Runs with PBE in GPAW are used to determine the share of S replaced by Te at which CsGaS2 (C2/c) has a density of 4.364 g/cm³, within 0.050 g/cm³. Runs can be carried out at 0, 25, 50, 75 and 100 %, and nowhere in between.

Starting at 25 %, the result is 3.632 g/cm³. This is too low, and a single run does not show which way to move, so a second run is made at 75 %. It gives 4.102 g/cm³. This moved towards the target but fell short. A run further on, at 100 %, gives 4.362 g/cm³. This lies within the tolerance, so the search ends here.